Target: band gap of 1.06 eV, tolerance 0.20 eV. Candidates: 11 crystals that contain yttrium. Method: PBE. Program: FLEUR MaX-R8.1. Calculations are made one candidate at a time. Structural relaxation was performed separately, with LDA.

For guidance, the previously known mean atomic mass of each candidate is listed.

```
candidate          mean atomic mass (u)
LaYAl2O6 (P4/mmm)                  37.8
YScO3 (P3m1)                       36.4
YGaN2 (P3m1)                       46.7
LaYN2 (P4/mmm)                     64.0
Y3InN4 (Pm-3m)                     54.7
YSn3 (Cu3Au type)                 111.3
YScN2 (R-3m)                       40.5
YInN2 (R-3m)                       57.9
Y6SiPbC2 (P4/mmm)                  79.3
YAlO3 (R-3)                        32.8
Y3In5N8 (Cmm2)                     59.6
```

Among crystals that contain yttrium, a higher mean atomic mass has mostly gone with a smaller band gap in earlier results. The next candidate is chosen on this basis.

Starting with YSn3, the calculation yields a band gap of 0.00 eV.

The value is too low. Y6SiPbC2, with its lower mean atomic mass of 79.3 u, is calculated next and yields 0.00 eV.

To raise the result, LaYN2 is chosen, whose mean atomic mass is lower (64.0 u). Its value is 0.00 eV.

Since the value falls short of the target, the search moves to a lower mean atomic mass. YGaN2, at 46.7 u, gives 1.08 eV.

The value lies within the tolerance around the target of 1.06 eV, so this crystal is the one sought.